Finding the biaxial strain in its plane that brings NbS2 (single layer) to a chosen mean nearest-neighbour distance

This search asks which biaxial strain in its plane gives NbS2 (single layer) a mean nearest-neighbour distance of 2.456 Å, to within 0.002 Å. Each step is a PET-OMAD-S calculation in UPET 0.3.1. Only the settings -3, -1.5, 0, +1.5 and +3 % are available for calculation.

The search opens at 0 % with a result of 2.463 Å.
The value so far is too high. Since stretching a crystal usually moves its atoms apart, the next run moves to -1.5 %, which gives 2.456 Å.
That is within the tolerance, so the search stops here.